The question is which of 10 crystals of space group Cmcm has a longitudinal speed of sound of 6.437 km/s, within 0.200 km/s. I calculated the longitudinal speed of sound with PET-OMat-S in UPET, one candidate at a time.

For each candidate, the mean atomic mass is already available:

```
candidate	mean atomic mass (u)
Zr3VN	67.7
Si3C	24.1
K4Sb3	74.5
Ge3Pb	106.3
K4Bi3	111.9
NbV2C	51.7
K4As3	54.5
FeNi6Pt	75.4
Fe3B	44.6
Co3SiGe	55.5
```

For crystals of space group Cmcm, earlier results suggest that those with a higher mean atomic mass mostly have a lower longitudinal speed of sound. That helps narrow down which candidate to try.

Starting with K4As3, the calculated longitudinal speed of sound is 3.360 km/s. Too low. Moving to a lower mean atomic mass, the next candidate is Si3C (24.1 u), which gives 9.279 km/s. Going by a straight line through the last two results, the target sits at roughly 38.7 u in mean atomic mass. Next is Fe3B (44.6 u), the closest match left, at 6.338 km/s. It's within the tolerance, so this is the one. Total: three runs.